In this example we have 9 crystals of space group P4/mmm that contain ruthenium and want to find one whose maximum atomic spin moment is 0.97 μB, within 0.08 μB. The maximum atomic spin moment is calculated for one candidate at a time, using PBEsol in Quantum ESPRESSO. Earlier calculations have already provided the density of states near the Fermi level for every candidate, as shown in the table below.

| candidate | DOS within 0.2 eV of the Fermi level (states/eV per atom) |
|---|---|
| Co2RhRu | 1.35 |
| RuSnPb2O6 | 0.35 |
| Ta4Co4NiRu | 1.10 |
| V2FeRu | 1.24 |
| Fe2PdRu | 1.52 |
| Ca2TiRuO6 | 0.34 |
| Sr2TaRuO6 | 0.27 |
| Co4NiRuGe4 | 0.92 |
| Fe2Ni3Ru | 0.89 |

Earlier results for crystals of space group P4/mmm that contain ruthenium show that those with a higher density of states near the Fermi level mostly have a larger maximum atomic spin moment as well, and we can use this to guide our choice.

For Sr2TaRuO6, the first candidate, the result is 0.59 μB.

To bring the value up toward the target, we pick a crystal with a higher density of states near the Fermi level, namely RuSnPb2O6 with 0.35 states/eV per atom. It yields 0.64 μB.

From a linear estimate based on the last two results, the target lies at a density of states near the Fermi level of about 0.88 states/eV per atom. Among those left, Fe2Ni3Ru is nearest (0.89 states/eV per atom) and gives 2.69 μB.

This is where the search finishes, and it finishes without finding the crystal we wanted. From what we have learned so far, and following the rule behind the search, its density of states near the Fermi level ought to fall between 0.35 states/eV per atom and 0.89 states/eV per atom. None of the remaining candidates has a density of states near the Fermi level in that interval, so no further runs are needed. For reference, the best result came from RuSnPb2O6, at 0.64 μB.